Using VASP at the PBE level, we calculate the bulk modulus of 13 crystals of space group P3m1 that contain antimony one at a time until a value of 41.7 GPa, within 2.0 GPa, is found.

For each candidate, the volume per atom is already available from earlier calculations and is reported below.

| candidate | volume per atom (Å³) |
|---|---|
| K2Ge2SbP | 29.5 |
| K2Sn2SbP | 34.1 |
| AlGaIn4Sb6 | 34.4 |
| AlGa3In2Sb6 | 32.2 |
| Al2GaSb3 | 30.2 |
| AlB2SbP2 | 17.0 |
| AlGa3Sb2As2 | 26.8 |
| Al4Bi2SbP | 29.0 |
| K2Pb2SbP | 36.1 |
| Al2InSb2As | 29.9 |
| In3Sb2As | 34.2 |
| Al4B2Sb4AsP | 23.6 |
| Al2SbAs | 26.8 |

Earlier results for crystals of space group P3m1 that contain antimony indicate that those with a larger volume per atom mostly have a lower bulk modulus, and this trend guides the choice of candidates.

The search starts with Al4Bi2SbP, yielding 47.9 GPa.

As this exceeds the target, a crystal with a larger volume per atom is chosen next: Al2GaSb3, with 30.2 Å³, which gives 48.0 GPa.

The result for Al2GaSb3 moved away from the target, contrary to the rule of thumb, indicating that the volume per atom alone does not determine the outcome. The search therefore continues. Since the result lies above the target, the next candidate should have a larger volume per atom. The choice is AlGa3In2Sb6 (32.2 Å³), giving 42.0 GPa.

This crystal therefore meets the criterion of 41.7 GPa, and the search concludes after three runs.